To find a crystal among 15 crystals that contain indium with a band gap of 1.396 eV to within 0.100 eV, sequential BLYP calculations were carried out in SIESTA 5.4.2. Structural relaxation had been performed beforehand with PBEsol.

The following table contains the mean atomic mass of all candidates, which was known in advance.

| candidate | structure | mean atomic mass (u) |
|---|---|---|
| In8Sb3As4N | P3m1 | 99.85 |
| Al2GaInO6 | P-6m2 | 33.45 |
| AlGaIn2S6 | P-6m2 | 51.87 |
| InPd2Ge | C222 | 100.07 |
| In5AsP2N2 | I-4m2 | 73.90 |
| Al2In4As3N3 | P3m1 | 65.00 |
| ScInO3 | R32 | 41.55 |
| ScInO3 | R3c | 41.55 |
| Sc3AlGaInN6 | Cm | 35.87 |
| Sc3Al2InN6 | Cm | 32.31 |
| GaInO3 | R32 | 46.51 |
| In3SbAsP | P3m1 | 95.35 |
| Al3In2Sb4N | R3m | 81.16 |
| GaInBi2O6 | P-6m2 | 69.85 |
| Sc3In2N5 | I4/mmm | 43.45 |

For crystals that contain indium, earlier results indicated that the band gap was mostly smaller when the mean atomic mass was higher. The choice of candidates followed this trend.

We began with Al2In4As3N3, which gave 0.000 eV.

The result fell short of the target, so a candidate with a lower mean atomic mass was calculated next. For Al2GaInO6, with 33.45 u, the result was 2.153 eV.

A linear estimate based on the last two results gave a mean atomic mass of about 44.54 u. The candidate Sc3In2N5, with 43.45 u, was closest and resulted in 0.530 eV.

A straight line through the last two results placed the target at a mean atomic mass of about 38.11 u. Of the remaining candidates, Sc3AlGaInN6 came closest, with 35.87 u, and gave 1.385 eV.

The search among crystals ended here, as this candidate matched the target within the tolerance.